Search among crystals of space group P3m1 for a given minimum direct gap

Which of 9 crystals of space group P3m1 had a minimum direct gap of 0.36 eV, to within 0.03 eV, was determined by calculating one candidate at a time with PBE in CP2K.

Earlier calculations had already given the formation energy of every candidate. These values were as follows.

\begin{tabular}{lr}
\hline
candidate & formation energy (eV/atom) \\
\hline
Zn2Cd2SeS3 & -0.726 \\
AlGa4InN6 & -0.502 \\
Zn3Sn5SeS7 & -0.458 \\
ScAlGaN3 & -0.995 \\
ScGaInN3 & -0.522 \\
MgCd7Se8 & -0.728 \\
CdZnS2 & -0.740 \\
CaTiSeO2 & -2.417 \\
ZrSi2Ge3 & 0.186 \\
\hline
\end{tabular}

In earlier results for crystals of space group P3m1, those with a higher formation energy had mostly shown a smaller minimum direct gap. The candidates were selected on this basis.

1. Calculation began with Zn3Sn5SeS7, whose minimum direct gap came out at 0.64 eV.
2. The value lay above the target. ZrSi2Ge3, with a higher formation energy of 0.186 eV/atom, was calculated next and gave 0.38 eV.

With this result, the crystal that had been sought was found after two runs.